### Choice of share of W replaced by Fe for a required density in W (bcc)

For W (bcc), which share of W replaced by Fe gives a density of 13.0 g/cm³ within 0.6 g/cm³? Calculations with MACE-MPA-0 in MACE answer this. We can run at 0, 25, 50 and 75 % and at no other setting.

At 0 %, the first calculation gives 19.1 g/cm³.

Run one was made at an extreme setting and came out too high. That leaves settings on one side only. 25 % is next, with a result of 16.8 g/cm³.

A straight line through the last two runs reaches the target at about 66 %. The nearest available setting is 75 %. It gives 11.7 g/cm³.

The results at 25 % and 75 % bracket the target. We run at 50 %. Result: 14.9 g/cm³.

No available setting hits the target. 13.0 g/cm³ lies between the results of the adjacent settings 50 % and 75 %, and both are outside the tolerance. The nearer one is 75 %, at 11.7 g/cm³. A linear estimate places the target at about 65 %.